### Finding the biaxial strain in the (11-20) plane at which AlGaInP3 (P3m1) reaches a target volume per atom

The question: at which biaxial strain in the (11-20) plane does the volume per atom of AlGaInP3 (P3m1) reach 22.62 Å³, within 0.04 Å³? We answer it with PBEsol calculations in VASP. The setting is limited to a fixed set. It can take 0, +0.75, +1.5 and +2.25 %, and nothing in between.

First run: 0 %. Result: 21.90 Å³.

The value so far is too low. Since stretching a crystal usually gives it more volume, the next setting is +0.75 %. It gives 22.13 Å³.

The last two runs define a straight line. It meets the target at roughly +2.35 %. At +2.25 %, the nearest setting, we get 22.60 Å³.

This is within the tolerance. The search ends after three runs.

The table lists all runs described above, in the order they were made.

\begin{tabular}{lr}
\hline
strain (\%) & volume per atom (Å³) \\
\hline
0 & 21.90 \\
0.75 & 22.13 \\
2.25 & 22.60 \\
\hline
\end{tabular}